The aim is to find the isotropic strain at which the energy above the undeformed crystal of SiC (P6_3mc) reaches 52 meV/atom, within 2 meV/atom. Calculations with PBE in the unnamed code are used to answer this. Calculations are available only at the settings +0.75, +1.5, +2.25 and +3 %.

At +0.75 %, the first calculation yields 4 meV/atom. It is established that the energy rises as the crystal is deformed further. Since the value so far is too low, the search moved to +1.5 %, where the calculation gave 14 meV/atom. Since the previous step was in the right direction but too short, the search goes further, to +2.25 %, where the result is 30 meV/atom. The value moved toward the target without reaching it. Continuing in the same direction, a run at +3 % gives 52 meV/atom. Since this value is within the tolerance of the target value, no further runs are needed.